We have 14 films that contain nitrogen and want one whose electron affinity is 4.96 eV, give or take 0.10 eV. The electron affinity is calculated with r2SCAN in GPAW 26.7.0, one candidate at a time. For each candidate, the band gap is known from calculations done before. The values are:

| candidate | crystal structure | film | band gap (eV) |
|---|---|---|---|
| Ge2N2O(110) | Cmc2_1 | 9.8 Å | 2.5 |
| B2PN(11-20) | R3m | 8.7 Å | 0.6 |
| B3P2N(100) | Imm2 | 6.0 Å | 1.2 |
| In3AsPN(010) | Cm | 8.1 Å | 1.1 |
| InN(10-10) | wurtzite | 12.3 Å | 0.3 |
| KSeCN(010) | Pbcm | 16.7 Å | 4.2 |
| CsCN(010) | Amm2 | 14.4 Å | 4.8 |
| Al3AsPN(11-20) | P3m1 | 7.3 Å | 1.7 |
| AlBN2(010) | Cm | 5.3 Å | 2.4 |
| Si3N4(0001) | P6_3/m | 5.9 Å | 2.8 |
| Al2AsN(010) | Cm | 3.6 Å | 2.7 |
| YN(001) | rock salt | 14.6 Å | 0.6 |
| MgSiN2(11-20) | R-3m | 5.7 Å | 2.8 |
| AlBSbN(11-20) | P3m1 | 6.8 Å | 0.6 |

We lean on earlier results for films that contain nitrogen, in which a larger band gap mostly goes together with a smaller electron affinity.

The search opens with In3AsPN(010). Its electron affinity is 4.24 eV. That is too low, so we moved to a crystal with a smaller band gap: InN(10-10), at 0.3 eV. It gives 4.89 eV. This is the one we were looking for, found after two runs.